# Choosing among crystals of space group C2 by their band gaps

Among 11 crystals of space group C2, we look for one with a band gap within 0.070 eV of 1.825 eV. Calculations with HSE06 in VASP 6.6.1 are run for one candidate at a time. The table below lists the mean nearest-neighbour distance of every candidate, taken from earlier calculations.

| candidate | mean nearest-neighbour distance (Å) |
|---|---|
| ZnSiSbAs | 2.459 |
| AlGa3In6P10 | 2.464 |
| AlGa3Ag4S8 | 2.349 |
| AlGa3Ag4Te8 | 2.677 |
| Mg3BeGe4P8 | 2.328 |
| Si3Sn3N8 | 1.794 |
| Zn2Ge2SbP3 | 2.382 |
| TaNb3Ga4O16 | 1.916 |
| AlGa3Ag4Se8 | 2.476 |
| Zn4Ge2SnPbAs8 | 2.475 |
| AlIn3Ag4Se8 | 2.553 |

The choice is guided by earlier results for crystals of space group C2, in which a larger mean nearest-neighbour distance mostly comes with a smaller band gap.

For the first candidate, AlGa3Ag4Se8, the calculation gives 1.616 eV.

The result is below the target. We therefore turn to a crystal with a smaller mean nearest-neighbour distance, namely ZnSiSbAs (2.459 Å), and obtain 1.065 eV.

This runs against the rule of thumb: ZnSiSbAs takes us further from the target. Other factors besides the mean nearest-neighbour distance play a part, so the search goes on. To bring the value up, we pick a crystal whose mean nearest-neighbour distance is smaller: Mg3BeGe4P8, at 2.328 Å. The result is 1.841 eV.

This is the crystal we were looking for, so the search ends here.